We searched 9 crystals of four elements for a formation energy of −1.8985 eV/atom (tolerance 0.1000 eV/atom), calculating one candidate after another with r2SCAN in GPAW 26.7.0.

The table lists the known mean atomic mass of every candidate.

```
candidate            mean atomic mass (u)
Rb4ZnHgCl8 (Pm)                      63.7
BaSrZr2O6 (Cmcm)                     50.3
VMoSiGe3 (Cm)                        65.5
Al3WMo2O12 (C2/m)                    36.0
Cs2Rb2Au7Sn2 (R3m)                  157.9
In3AuAs2Se2 (P-4m2)                 106.2
TaCd2SbAs4 (Pmm2)                   103.4
ZnPbSeS (P4/mmm)                     95.9
CaHf2PbO6 (Amm2)                     70.0
```

Earlier results for crystals of four elements suggest that the formation energy is mostly higher where the mean atomic mass is higher, and the search uses this as a guide.

Starting with TaCd2SbAs4, we obtain −0.0287 eV/atom. Too high. A lower mean atomic mass should help, so BaSrZr2O6 (50.3 u) comes next, giving −3.5858 eV/atom. Linearly, the target should lie at a mean atomic mass of about 75.5 u. The nearest remaining crystal is CaHf2PbO6 (70.0 u), which gives −3.1549 eV/atom. The value is too low, so the next candidate, ZnPbSeS, has a higher mean atomic mass (95.9 u). It yields −0.4610 eV/atom. The closest result was −3.1549 eV/atom, obtained for CaHf2PbO6. That is not close enough, as the results and the guiding rule indicate a mean atomic mass between 70.0 u and 95.9 u, and no candidate left untried lies in that range. The search therefore closes without a result.